Tuning the volume per atom of Co3RuSi8 (Cmmm) by share of Co replaced by Ir

The question is which share of Co replaced by Ir gives Co3RuSi8 (Cmmm) a volume per atom of 14.5 Å³, within 0.1 Å³. Runs at several settings with PBEsol in VASP answer it. For reference, the available settings are 0, 33.3, 66.7 and 100 %, and no others.

The first run, at 33.3 %, gives 13.7 Å³. The first value falls short of the target. A second run at 66.7 % shows the direction of change and gives 14.5 Å³. That is close enough to the target of 14.5 Å³, and the search stops here.